# Which of the crystals that contain lanthanum has the wanted formation energy

Which of 12 crystals that contain lanthanum has a formation energy of -3.257 eV/atom, within 0.100 eV/atom? The formation energy is calculated for one candidate at a time, with MACE-MPA-0 in MACE.

Known volumes per atom from earlier calculations, listed by candidate:

| candidate | structure | volume per atom (Å³) |
|---|---|---|
| LaAl2C | P6_222 | 17.241 |
| La4Si3O12 | R-3m | 11.088 |
| LaNbO4 | P2/c | 14.136 |
| La2InNi2 | P4/mbm | 22.803 |
| LaLu2AlO6 | I4/m | 13.117 |
| La3YAl4O12 | Im-3m | 10.902 |
| La4TeS3O4 | Cm | 20.608 |
| LaYCuO4 | Aem2 | 13.326 |
| La3LuO6 | P3m1 | 15.565 |
| LaYAl2O6 | P4/mmm | 10.687 |
| La2YAlO6 | P-6m2 | 15.492 |
| La2CuAgSb4 | P-4m2 | 26.202 |

Guide for this search: among crystals that contain lanthanum, those with a larger volume per atom mostly have a higher formation energy. This comes from earlier results.

The first candidate is La4TeS3O4. Its formation energy comes out as -2.694 eV/atom. Too high. So the next pick has a smaller volume per atom. LaAl2C, with 17.241 Å³, gives -0.023 eV/atom. The result for LaAl2C moved away from the target, against the rule of thumb. The volume per atom is not all that counts. The search goes on. To bring the value down, I chose LaYAl2O6, whose volume per atom is smaller at 10.687 Å³. Its result was -3.397 eV/atom. Linear estimate: volume per atom about 10.959 Å³. Closest left: La3YAl4O12, at 10.902 Å³. Value: -3.427 eV/atom. Unexpected: La3YAl4O12 ends up further from the target. The volume per atom is not the whole story. The search continues. We need a higher value and turn to La4Si3O12, with a larger volume per atom of 11.088 Å³. It returns -3.202 eV/atom. This crystal fits. The search is complete after five runs.